Among 13 crystals that contain tantalum, I looked for one with a volume per atom of 9.591 Å³, within 0.300 Å³, calculating one at a time with SCAN in VASP 6.6.1.

The mean atomic mass was already known for every candidate, as listed below.

| candidate | structure | mean atomic mass (u) |
|---|---|---|
| TaCo2Ru | P4/mmm | 99.97 |
| LaTaSn2O6 | Fm-3m | 65.33 |
| TaNiGe2 | I4/mmm | 96.23 |
| TaAg3 | P4/mmm | 126.14 |
| TaNbC2 | P4/mmm | 74.47 |
| LaLuTa2O8 | P2 | 66.98 |
| TiTaRu2 | P4/mmm | 107.74 |
| TaMoC2 | P-6 | 75.23 |
| TaW | Cmmm | 182.39 |
| TaVN2 | Pmm2 | 64.98 |
| Ta4CN3 | Pm-3m | 97.23 |
| Ta3CN2 | Pmm2 | 97.15 |
| TaAg | CsCl type | 144.41 |

Among crystals that contain tantalum, a higher mean atomic mass has mostly gone with a larger volume per atom in earlier results. That steered which candidate I picked next.

The first candidate was TaAg3, and its volume per atom came out as 17.340 Å³. Too high, so I picked TaVN2, whose mean atomic mass of 64.98 u is lower. Its result was 9.665 Å³. So the answer is TaVN2, at 9.665 Å³. It took two runs.